Selecting from crystals that contain magnesium by formation energy

Which of 12 crystals that contain magnesium has a formation energy of -0.50 eV/atom, within 0.05 eV/atom? We calculate the formation energy one candidate at a time with PBEsol in VASP 6.6.1. Earlier calculations give the volume per atom of each candidate:

```
candidate	volume per atom (Å³)
MgHgTeSe (P3m1)	30.9
Mg5TeSe4 (I4/m)	21.3
MgCd3O4 (Cmmm)	12.2
MgZn2Cd2O5 (Cm)	13.4
MgCd5SeS5 (Cm)	25.0
Mg2TaMoO6 (R3)	11.0
Mg2SiSnSb4 (I-4)	32.2
MgAuSn (half-Heusler)	22.0
MgZnPbS3 (P3m1)	19.4
MgCdHg8Se10 (P3m1)	28.7
Mg3Cd5SeS7 (P3m1)	24.4
Mg5Se4S (R3m)	25.4
```

Earlier results show that crystals that contain magnesium with a larger volume per atom mostly have a higher formation energy. The selection follows this trend.

MgZnPbS3 is tried first, with a formation energy of -0.81 eV/atom. This is too low, so a crystal with a larger volume per atom follows: MgAuSn (22.0 Å³), giving -0.48 eV/atom. With this result, the crystal matching -0.50 eV/atom is found.